The task is to find, among 10 crystals of three elements, one with a volume per atom of 19.86 Å³ (within 0.70 Å³). Candidates are calculated one by one using LDA in SIESTA.

The candidates and their known mean atomic mass are as follows.

| candidate | mean atomic mass (u) |
|---|---|
| V6AsN2 (P312) | 45 |
| Pb2SeS (P4/nmm) | 131 |
| HgPb4Se5 (I4/mmm) | 142 |
| TaWSi2 (P-6m2) | 105 |
| NaZnO4 (P2/m) | 25 |
| Cu4ICl3 (P-43m) | 61 |
| FeNiPd2 (P2/m) | 82 |
| Al2SbAs (R3m) | 63 |
| ScAlN2 (C2/m) | 25 |
| ZnHgS2 (P-6m2) | 83 |

For crystals of three elements, the mean atomic mass and the volume per atom have mostly risen together in earlier results. So we pick candidates with that in mind.

Candidate one is Al2SbAs, which gives 25.54 Å³. That is above the target. A crystal with a lower mean atomic mass should help, so NaZnO4 (25 u) is next, giving 10.16 Å³. By a linear estimate, the target needs a mean atomic mass of about 49 u. Among the remaining crystals, V6AsN2 is closest at 45 u. Its result is 11.84 Å³. That is too low, so next is a crystal with a higher mean atomic mass. This is Cu4ICl3, at 61 u, and it gives 19.96 Å³. That fits the target of 19.86 Å³. The crystal is found after four runs.